### Adjustment of share of Br replaced by Cl for a prescribed ionisation energy of MgZnBr4 (single layer)

At which share of Br replaced by Cl does the ionisation energy of MgZnBr4 (single layer) reach 7.135 eV, within 0.020 eV? This is determined by calculations with PBEsol in GPAW. No settings other than 0, 12.5, 75 and 100 % were considered in the calculations.

First, a run at 100 % is performed, giving 7.857 eV. A value that was too high was obtained in the first run, which used one of the two extreme settings. The remaining candidates all lay on one side, and 12.5 % was taken next. The result was 7.170 eV.

Continuing in the same direction, a run at 0 % is made, as the last step fell short. It yields 7.121 eV. The target 7.135 eV is thereby reached within the tolerance, and no further runs were made. By interpolation between the runs, a value of exactly 7.135 eV corresponds to about 3.6 %.

A complete record of the runs, arranged in the order in which they were made, is given in the table below.

\begin{tabular}{lr}
\hline
share replaced (\%) & ionisation energy (eV) \\
\hline
100 & 7.857 \\
12.5 & 7.170 \\
0 & 7.121 \\
\hline
\end{tabular}